**Finding the strain along [010] under uniaxial stress that gives TaNbAsP (Pmm2) the wanted density**

The question here is what strain along [010] under uniaxial stress brings the density of TaNbAsP (Pmm2) to 9.665 g/cm³, to within 0.004 g/cm³. Calculations with PBEsol in GPAW 26.7.0 answer it. The settings we could run are -1.6, -0.8, 0, +0.8 and +1.6 %. Nothing in between was computed.

Run 1 at −1.6 % comes out at 9.707 g/cm³.

The value so far is too high. Since stretching a crystal usually lowers its density, the next run goes to 0 %, which gives 9.667 g/cm³.

That meets the target of 9.665 g/cm³ within the tolerance. The search is finished.